**Which of the crystals of four elements has the desired mean nearest-neighbour distance?**

The task is to find, among 12 crystals of four elements, one whose mean nearest-neighbour distance equals 1.194 Å to within 0.030 Å. Candidates are calculated one after another with PET-MAD-S 1.6+D3(BJ), using UPET 0.3.1. The mean atomic mass is already known for each candidate and is listed in the following table.

```
candidate            mean atomic mass (u)
Ti3Si4SnS16 (I-4m2)                    37
ZnCd3Br2Cl6 (P3m1)                     65
AlBSbN (P-6m2)                         43
MgAlGaSe4 (I-4)                        62
Al3GaInAs5 (Pm)                        64
Y2Sc3Al2N7 (Imm2)                      33
MgHgTeSe (R3m)                        108
CsScTl2F6 (I4/m)                       70
TeH4CN2 (P2_12_12)                     21
Ga2In2As3P (C2)                        78
MgZn2CdS4 (Pm)                         49
YSc3In2N6 (Pmm2)                       45
```

The choice of candidates is guided by a trend seen in earlier results for crystals of four elements, in which a higher mean atomic mass is mostly accompanied by a larger mean nearest-neighbour distance.

The first calculation, for Ga2In2As3P, yields 2.446 Å. The result exceeds the target, and the search turns to a lower mean atomic mass. The choice is TeH4CN2, at 21 u, which yields 1.188 Å. With this value close to 1.194 Å, the search has found its crystal after two runs.